Strain along [010] under uniaxial stress required for a target uniaxial stress in AlGaIn2Sb4 (Pmm2)

Calculations with r2SCAN in VASP 6.6.1 were used to find the strain along [010] under uniaxial stress at which the uniaxial stress of AlGaIn2Sb4 (Pmm2) came to 0.97 GPa, to within 0.20 GPa. Runs were available for -3, -1.5, +1.5 and +3 %, and only for these.

Starting at −3 %, the calculation returned −2.32 GPa. −1.5 % was run next and gave −1.14 GPa. It lay on the side indicated by physics, since more stretching needs more tensile stress and the value so far had been too low. A straight line through the last two runs reached the target at about +1.2 %. The nearest available setting was +1.5 %, which gave 1.04 GPa. This was within the tolerance, and the search ended after three runs.